At which pressure does La2TiPbO6 (R-3) have a volume per atom of 15.152 Å³? A deviation of up to 0.030 Å³ is accepted. The search uses PBE calculations run in VASP 6.6.1. The set of accessible settings is limited to 0, 1.5, 3 and 4.5 GPa.

The first run is made at 0 GPa. It gives 15.389 Å³.

The current value is too high. It is known that pressure lowers the volume per atom. The next setting is chosen on that basis. The run uses 3 GPa. It gives 14.917 Å³.

The last two results define a straight line. It meets the target near 1.5 GPa. The next run is at 1.5 GPa, the nearest available setting, and gives 15.142 Å³.

The setting 1.5 GPa gives 15.142 Å³. The target is met after three runs.